Task: find which of 8 crystals of space group Imm2 has a volume per atom of 17.42 Å³, within 0.50 Å³. The volume per atom is calculated for one candidate at a time, with PBEsol in SIESTA. Known mean atomic mass for all candidates:

```
candidate    mean atomic mass (u)
Ga2InSbP2                      73
CdHg4Se4S                     126
Mg2CdSnO4                      43
ZrHfGa2P4F2                    57
Zr3Ge4Sn2C                     81
Zn2CdHg2Te5                   128
Zn2CdWO6                       52
TiTaNbN3                       61
```

Guide for the choice: among crystals of space group Imm2, a higher mean atomic mass has mostly come with a larger volume per atom in earlier results.

The first run is on TiTaNbN3. It gives 10.19 Å³.

The result is below target. We move to a higher mean atomic mass and pick Zr3Ge4Sn2C (81 u). Result: 25.43 Å³.

Linear estimate from the last two results: mean atomic mass near 70 u. Closest remaining candidate: Ga2InSbP2, at 73 u. Result: 24.78 Å³.

The search ends here without a match. The expected mean atomic mass lies between 61 u and 73 u. This follows from the data collected and the rule used to pick candidates. The untried candidates all lie outside this range. TiTaNbN3 came closest, with 10.19 Å³.